At which pressure does the product of resistivity and mean free path of Ag (hcp) come to 8.012 ×10⁻¹⁶ Ω m², within 0.010 ×10⁻¹⁶ Ω m²? Calculations with PBEsol, carried out in FLEUR MaX-R8.1, are used to answer this. Only the settings 0, 1.5, 3 and 4.5 GPa are available for the runs.

A first run is made at 0 GPa. It gives 8.188 ×10⁻¹⁶ Ω m². The first run, at the extreme setting, gave a value that was too high, which leaves only one direction open. The run at 3 GPa comes next and yields 8.047 ×10⁻¹⁶ Ω m². The last step was in the right direction but not large enough, and the next run, at 4.5 GPa, gives 7.974 ×10⁻¹⁶ Ω m². Since 3 GPa and 4.5 GPa are adjacent settings whose results enclose the target of 8.012 ×10⁻¹⁶ Ω m², and neither lies within the tolerance, no suitable setting exists. The best available is 3 GPa, giving 8.047 ×10⁻¹⁶ Ω m². A linear estimate between the two results puts the target at about 3.7 GPa.